Sought is the pressure that brings the lattice parameter a of PbTiO3 (cubic perovskite) to 3.935 Å, to within 0.005 Å, as calculated with PBE in Quantum ESPRESSO 7.5. Only the following settings are available: 0, 4, 8 and 16 GPa.

A first calculation at 0 GPa yields 3.967 Å. Here the value is too high. It is known that pressure usually shortens the lattice parameters, so 8 GPa is chosen next. The run gives 3.912 Å.

A straight line through the last two runs reaches the target at about 4.7 GPa. The nearest available setting is 4 GPa, which gives 3.938 Å. Since this lies within the tolerance of the target value, no further runs are needed.